Finding the biaxial strain in the (001) plane that gives Fe3Co2Ni (P4/mmm) a chosen volume per atom

The aim is to find the biaxial strain in the (001) plane at which Fe3Co2Ni (P4/mmm) has a volume per atom of 11.758 Å³, within 0.010 Å³. The runs were made with MEAM in LAMMPS 22 Jul 2025. Calculations can be run only at the settings -3, -1.5, 0, +1.5 and +3 %, so the answer has to be taken from among these values.

A first run is made at -1.5 %. It gives 11.575 Å³. It is known that stretching a crystal usually gives it more volume. As the value obtained so far is too low, the search moves to +1.5 %, and the result there is 11.677 Å³.

A straight line through the last two runs reaches the target at about +3.9 %. The nearest available setting is +3 %, which gives 11.761 Å³. Since this falls within the tolerance, the search is complete after three runs.